The aim is to find, among 12 crystals of three elements, a crystal whose minimum direct gap is 2.00 eV within 0.08 eV. We calculate one candidate after another, using PBE in FLEUR. The calculations start from structures that had already been relaxed with r2SCAN.

The mean atomic mass needs no new calculation. The values for all candidates are these:

```
candidate                  mean atomic mass (u)
Y3NbO7 (Cmmm)                                43
HfTi3O8 (Pmmm)                               38
Ce3ZrO8 (P4/mmm)                             53
Cs2TiCl6 (Fm-3m)                             58
CaTiO3 (cubic perovskite)                    27
Al3SbAs2 (I-4m2)                             59
AlBiO3 (P6_3/mmc)                            57
RbNaH2 (P4/mmm)                              28
Mg2ZnO3 (P-3m1)                              27
KAgBr2 (P-3m1)                               77
BeHgS2 (R3m)                                 68
Si3SnO8 (C2/m)                               28
```

Among crystals of three elements, a higher mean atomic mass has mostly gone together with a smaller minimum direct gap in earlier results. This helps us decide which candidate to try.

Starting with Y3NbO7, we get 2.84 eV. To bring the result down, we choose Al3SbAs2, whose mean atomic mass is higher at 59 u. The calculation gives 1.18 eV. A straight line through the last two results puts the target at a mean atomic mass of about 51 u. Of the candidates left, Ce3ZrO8 comes nearest (53 u), and it gives 1.98 eV. The value agrees with the target within the tolerance, and the search is complete after three runs.